At which share of Cl replaced by Br does the mean nearest-neighbour distance of ZrCl4 (P2/c) come to 2.451 Å? The tolerance is 0.006 Å. Runs are done with PBE+D3(BJ) in GPAW. The available settings are 0, 37.5, 50, 75 and 100 %. No others can be run.

The search starts at 50 %, which gives 2.471 Å. The value lies above the target. A second run at 0 % should show the direction. It gives 2.392 Å. Drawing a straight line through the two latest runs points to about 37 %. So the next run is at 37.5 %, which gives 2.440 Å. 37.5 % and 50 % are adjacent settings. Their results bracket the target of 2.451 Å. Neither lies within the tolerance. The nearer one is 37.5 %, giving 2.440 Å. The target would be reached at about 42 % on a straight line between them.